**Searching crystals of space group Pnma for a given formation energy**

The candidates are 14 crystals of space group Pnma. The goal is a formation energy of -2.17 eV/atom, within 0.08 eV/atom. Each candidate is calculated separately with PBE+U in VASP.

The search uses the known mean atomic mass of each candidate, given below.

```
candidate  mean atomic mass (u)
MnAsO4F                    30.4
VCoGeO4                    35.2
NaGdGeO4                   45.3
EuBi2S4                    99.7
TbCoO3                     53.2
CoTeO3                     46.9
VWO5                       45.0
GdGaPd2                   110.0
LiCoPO4                    23.0
MgFeSiO4                   24.6
GdDyPt                    171.6
MgVAgO4                    35.3
Gd3CoGe2                  112.7
ScNiO3                     30.3
```

For crystals of space group Pnma, earlier results show a trend. Where the mean atomic mass is higher, the formation energy is mostly higher. The choice of candidates follows this trend. The search starts with Gd3CoGe2. The result is -0.68 eV/atom. The result lies above the target. The search moves to a lower mean atomic mass. The next candidate is MgFeSiO4, with 24.6 u. It yields -2.77 eV/atom. A straight line through the last two results puts the target at a mean atomic mass of about 49.9 u. Among the remaining candidates, CoTeO3 comes nearest, at 46.9 u. It gives -1.41 eV/atom. Fitting a straight line to the last two results gives a mean atomic mass of about 34.4 u. Of the candidates left, VCoGeO4 is closest, with 35.2 u. It yields -1.92 eV/atom. From the two latest results, a linear estimate puts the target at a mean atomic mass of 29.5 u. The next candidate is ScNiO3, whose mean atomic mass is 30.3 u. The calculation gives -2.24 eV/atom. The target of -2.17 eV/atom is met by this crystal. The search stops after five runs.